### Locating a crystal with a given mean nearest-neighbour distance among crystals of space group Fm-3m

The search is among 14 crystals of space group Fm-3m. The target is a mean nearest-neighbour distance of 2.78 Å, within 0.03 Å. Calculations are made singly, with PBE in GPAW.

Known values of mean atomic mass are given for all candidates in the following table.

```
candidate    mean atomic mass (u)
FeCu3                        61.6
Cs2KGaF6                     48.9
Rb2ScAgBr6                   80.3
GaPb3                       172.8
Cs2RbBiH6                    56.6
Cs2InCuCl6                   65.7
Ti3Ta                        81.1
La2TiGaS6                    58.8
Cs2NiF6                      48.7
VWCl2F6                      42.0
Cs2CdFeC6N6                  36.9
AuW3                        187.1
Rb2SeBr6                     81.0
La2FeCoO6                    48.9
```

Earlier results for crystals of space group Fm-3m show that those with a higher mean atomic mass mostly have a larger mean nearest-neighbour distance. This is used to guide the choice. The first candidate is Ti3Ta. Its mean nearest-neighbour distance comes out as 2.83 Å. The value is too high. The next candidate, Rb2ScAgBr6, has a lower mean atomic mass (80.3 u). For it, 2.93 Å is obtained. For Rb2ScAgBr6, the value moved the wrong way. The mean atomic mass is therefore not the only factor. The search goes on. With the result too high, the next pick was Cs2InCuCl6, whose mean atomic mass was lower at 65.7 u. It gave 2.80 Å. With this crystal, the search is complete after three runs.